The strain normal to the plane of GaCuSeS (P3m1) as a function of biaxial strain in the (11-20) plane

At which biaxial strain in the (11-20) plane does GaCuSeS (P3m1) have a strain normal to the plane of -0.5 %, within 0.1 %? Calculations with PET-OMat-S in UPET provide the answer. The calculations can only be run at the following settings: -1, -0.5, +0.5 and +1 %.

The search begins at +1 %, where the value is -1.0 %. Our current result is too low. We know from physics that a crystal that is stretched in a plane usually gets thinner across it. This points to +0.5 % as the next setting, and the calculation gives -0.5 %. The result therefore meets the target of -0.5 % within the tolerance, and we end the search.